# Picking one of the crystals of space group P4/nmm by its density

The task is to find, among 9 crystals of space group P4/nmm, a crystal with a density of 2.462 g/cm³ give or take 0.200 g/cm³. We work through the candidates one by one, using PET-OMAD-S in UPET 0.3.1. The mean atomic mass of the candidates is already available and is listed here.

```json
[
  {"candidate": "ScAg", "mean atomic mass (u)": 76.41},
  {"candidate": "HfPdSiP", "mean atomic mass (u)": 85.99},
  {"candidate": "TiAl4Cu", "mean atomic mass (u)": 36.56},
  {"candidate": "TaVSi", "mean atomic mass (u)": 86.66},
  {"candidate": "YAgSb2", "mean atomic mass (u)": 110.07},
  {"candidate": "MgAlSi", "mean atomic mass (u)": 26.46},
  {"candidate": "HfSiO", "mean atomic mass (u)": 74.19},
  {"candidate": "CaGaN", "mean atomic mass (u)": 41.27},
  {"candidate": "AgPt", "mean atomic mass (u)": 151.48}
]
```

When choosing among crystals of space group P4/nmm, it helps that a higher mean atomic mass has mostly gone with a higher density in earlier results for such crystals. We let this guide the search.

Our first calculation is for HfPdSiP, with a result of 9.209 g/cm³. The value lies above the target, so we turn to MgAlSi, whose mean atomic mass of 26.46 u is lower. It comes out at 2.472 g/cm³. This is the crystal that meets the target, found after two runs.